## Selecting from crystals of two elements by maximum atomic spin moment

Task: among 14 crystals of two elements, find one whose maximum atomic spin moment is 0.473 μB, within 0.080 μB. Candidates are computed one after another. We use PBE in ABINIT. The density of states near the Fermi level of every candidate is known from earlier calculations. It is shown below.

| candidate | structure | DOS within 0.2 eV of the Fermi level (states/eV per atom) |
|---|---|---|
| VFe | CsCl type | 1.155 |
| CoCu | R-3m | 0.956 |
| Fe2Ni | CdI2 type | 0.951 |
| Fe2Ni | I4/mmm | 0.786 |
| FeO | rock salt | 0.680 |
| Co3Ir | Pmm2 | 1.092 |
| TiAu | Pmma | 0.841 |
| CoAg | R-3m | 1.050 |
| AgRu | WC type | 1.196 |
| Ce3Al | P6_3/mmc | 3.382 |
| VO2 | P4_2/mnm | 0.512 |
| VN | zinc blende | 1.134 |
| FeGe | P2_13 | 0.906 |
| Fe2Ni | cubic Laves | 0.815 |

For crystals of two elements, densities of states near the Fermi level and maximum atomic spin moments mostly move in opposite directions in earlier results. So a higher density of states near the Fermi level points to a smaller maximum atomic spin moment. The choice follows this rule.

1. VN is calculated first. Its maximum atomic spin moment is 0.899 μB.
2. The result lies above the target. So we move to a higher density of states near the Fermi level. AgRu, with 1.196 states/eV per atom, gives 0.901 μB.
3. AgRu did not behave as expected. Its value moved away from the target. The density of states near the Fermi level alone does not decide the result. We continue. A value above the target calls for a crystal with a higher density of states near the Fermi level. The choice falls on Ce3Al (3.382 states/eV per atom), which yields 0.426 μB.

This crystal meets the target of 0.473 μB. The search stops here.